Search for the strain along [111] under uniaxial stress that brings the mean nearest-neighbour distance of BaTiO3 (cubic perovskite) to 2.118 Å, within 0.001 Å, using LDA calculations in SIESTA 5.4.2. Possible settings for the runs: -3, -1.5, 0, +1.5 and +3 % only.

Began at 0 % and got 2.136 Å. The result is too high, and stretching a crystal usually moves its atoms apart. Moved to -3 % accordingly, which gives 2.118 Å. This is close enough to 2.118 Å, so the search ends here, after two runs.